Finding the pressure that sets the lattice parameter a of B2SbAs (P-4m2)

The target is a lattice parameter a of 3.43 Å for B2SbAs (P-4m2), with a tolerance of 0.01 Å. The pressure is varied, and each setting is calculated with PBEsol+D3(BJ) in GPAW. Only the values 0, 4, 8 and 12 GPa can be sampled in the calculations.

At 12 GPa, the first run gives 3.41 Å. The last value was too low. It is known that pressure usually shortens the lattice parameters. This points to 8 GPa as the next setting. The run gave 3.43 Å. This value is close enough to the target. The search is complete after two runs.